Using UPET with PET-OMAD-S, runs at several values of the thickness of a film with (110) faces are made until the mean nearest-neighbour distance of MgSiN2 (I-42d) is within 0.0020 Å of 1.7713 Å. Runs are available only at the following settings: 4.9, 6.5, 8.2 and 9.8 Å.

A first run at 8.2 Å yields 1.7952 Å.

Since the result lies above the target and one run says nothing about the trend, a second run is made at 4.9 Å. It yields 1.7701 Å.

That falls within the tolerance, which completes the search in two runs.